# Choice of share of Mg replaced by Al for a set volume per atom of Mg (hcp)

Which share of Mg replaced by Al gives Mg (hcp) a volume per atom of 16.6 Å³? The tolerance is 0.3 Å³. Runs with MEAM in LAMMPS settle this. Each run must use one of the settings 0, 37.5, 50, 87.5 and 100 %.

At 50 % the result is 19.9 Å³.
The target is lower. With one run only, the way to go is unclear. The next run is at 37.5 %. It gives 20.7 Å³.
The last step went the wrong way. The next run is on the other side, at 87.5 %. It gives 17.4 Å³.
The last two runs define a straight line. It meets the target at about 100 %. At 100 %, the nearest setting, the value is 16.7 Å³.
This lies within the tolerance, and the search ends.

The following table records each run described above, from first to last.

| share replaced (%) | volume per atom (Å³) |
|---|---|
| 50 | 19.9 |
| 37.5 | 20.7 |
| 87.5 | 17.4 |
| 100 | 16.7 |